Which strain along [001] under uniaxial stress gives SrCuO2 (P4/mmm) a Fermi velocity of 6.732 ×10⁵ m/s, within 0.005 ×10⁵ m/s? Runs with PBEsol in VASP 6.6.1 are used to find it. Runs are available only at -1.5, -0.75, 0, +0.75 and +1.5 %.

The first setting is 0 %. It gives 6.703 ×10⁵ m/s. The value falls short of the target. With only one run the direction is unclear. At +1.5 %, the second run gives 6.752 ×10⁵ m/s. From a straight line through the last two runs, the target lies at about +0.89 %. At +0.75 %, the nearest setting, the result is 6.729 ×10⁵ m/s. The search finished after three runs. The last result is within the tolerance.